Using PBE+D3(BJ) in VASP 6.6.1, we searched for the biaxial strain in the (0001) plane that brings the strain normal to the plane of NbFeS4 (P-6m2) to -0.3 %, with a tolerance of 0.1 %. Only the settings -1.5, -0.75, +0.75 and +1.5 % were available for runs, and no values between them have been computed.

Our starting point was -0.75 %, where the calculation gave 0.3 %. Since a crystal that is stretched in a plane usually gets thinner across it, and the value found so far was too high, the search shifted to +1.5 %, where the result was -0.6 %. Following a straight line through the previous two results, we expected to meet the target at about +0.75 %. The closest available setting, +0.75 %, gave -0.3 %. The result matches the target of -0.3 % within the tolerance, and with three runs made the search was finished.